The task is to find which of 9 crystals of space group R3m has a mean nearest-neighbour distance of 2.375 Å, within 0.020 Å. The mean nearest-neighbour distance is calculated for one candidate at a time with r2SCAN+D3(BJ) in GPAW. For each candidate, the mean atomic mass is known in advance. The values are as follows.

```
candidate  mean atomic mass (u)
In2SeS                    85.17
W2Se3S                   106.11
BiSbSe3                  113.53
WTeS                     114.50
CdPbTe2                  143.70
InSe                      96.90
AlGa3AsP3                 50.50
TaS2                      81.69
Al2AsP                    39.96
```

The selection relies on a trend seen in earlier results for crystals of space group R3m: a higher mean atomic mass mostly accompanies a larger mean nearest-neighbour distance.

The first calculation, for W2Se3S, gives 2.473 Å.

Since the value exceeds the target, the search moves to a lower mean atomic mass and takes TaS2 (81.69 u). Its result is 2.466 Å.

The result is too high. The next candidate therefore has a lower mean atomic mass: AlGa3AsP3, at 50.50 u, which gives 2.375 Å.

With this result the target of 2.375 Å is met within the tolerance, and the search among the crystals ends here.